### Searching crystals that contain barium for a given shear modulus

I wanted to find, among 11 crystals that contain barium, one with a shear modulus of 92.82 GPa give or take 3.00 GPa. Each candidate was calculated in turn with r2SCAN in VASP. I collected the formation energy of the candidates from earlier calculations in this table:

```
candidate,structure,formation energy (eV/atom)
BaAlGe,P-6m2,-0.57
Ba2AlOsO6,Fm-3m,-2.56
BaPbO3,Imma,-1.96
Ba2AlOsS6,Fm-3m,-1.15
Ba2AlOsSe6,Fm-3m,-0.94
BaRuO3,cubic perovskite,-2.06
Ba2ZrTiO6,P4mm,-3.51
BaSrPb4,P2/m,-0.59
BaSrNb2O6,Fm-3m,-3.16
BaSiO3,cubic perovskite,-2.77
Ba2ZrTiO6,Fm-3m,-3.56
```

In earlier results for crystals that contain barium, the ones with a higher formation energy mostly had a lower shear modulus, which is what I used here. The first run, on Ba2ZrTiO6 (Fm-3m), gives 107.63 GPa. This is too high, so a crystal with a higher formation energy is next: BaSrNb2O6, with -3.16 eV/atom. It gives 93.10 GPa. This is the one, and the search ends here.